Matching a target formation energy within crystals that contain tantalum

A formation energy of −0.863 eV/atom, within 0.100 eV/atom, is sought among 16 crystals that contain tantalum. The formation energy of each candidate is obtained separately from a PBEsol calculation in SIESTA.

For each candidate the mean nearest-neighbour distance is already known from earlier calculations, and these values are collected in the following table.

| candidate | mean nearest-neighbour distance (Å) |
|---|---|
| MgTaO3 (cubic perovskite) | 2.147 |
| Ta2CrC3 (P-3m1) | 2.149 |
| TaAl (Cmmm) | 2.801 |
| TaSi3Ge3C (Cm) | 2.117 |
| TaNb2C3 (Immm) | 2.220 |
| Ta2NbTe6 (C2/m) | 2.745 |
| ZrTa3C4 (Cmmm) | 2.227 |
| TaRuS4 (P2_1/c) | 2.360 |
| TaBiO4 (Cmmm) | 2.039 |
| TaSbS5 (I4mm) | 2.356 |
| HfTaN2 (P-6m2) | 2.210 |
| TaAg3Te2Se2 (Cmm2) | 2.593 |
| Ta6PdPt (P4/mmm) | 2.795 |
| TaNbN2 (P3m1) | 1.975 |
| Ca2TaBiO6 (I4/m) | 2.109 |
| TaAlO4 (Pc) | 1.876 |

Within crystals that contain tantalum, previous results suggest that a larger mean nearest-neighbour distance usually comes with a higher formation energy, so the mean nearest-neighbour distance serves as a guide.

1. The first candidate is Ta2NbTe6, with a calculated formation energy of −0.374 eV/atom.
2. As the result is too high, the search moves to a smaller mean nearest-neighbour distance and takes TaAg3Te2Se2 (2.593 Å), which comes out at −0.199 eV/atom.
3. The rule of thumb fails for TaAg3Te2Se2, whose result lies further from the target than before. Evidently the mean nearest-neighbour distance is not the only factor, and the search proceeds. Since the result lies above the target, the next candidate should have a smaller mean nearest-neighbour distance. The crystal TaRuS4, with 2.360 Å, gives −0.776 eV/atom.

The value is close enough to the target of −0.863 eV/atom, so the search ends with this crystal.